Determination of the biaxial strain in the (0001) plane at which NbTe2 (CdI2 type) attains a specified strain normal to the plane

This entry determines, by calculations with PBE+D3(BJ) in the unnamed plane-wave code, the biaxial strain in the (0001) plane that brings the strain normal to the plane of NbTe2 (CdI2 type) to −1.89 % within 0.30 %. Only the settings -3, -1.5, +1.5 and +3 % may be used for the runs.

The search begins at −3 %, which gives 3.06 %. The last value was too high, and a crystal that is stretched in a plane usually gets thinner across it. Accordingly, +1.5 % is tried next and yields −1.07 %. The straight line through the two most recent results meets the target at about +2.4 %. The nearest possible setting is +3 %, and it gives −2.00 %. That result lies within the tolerance, and the search is complete.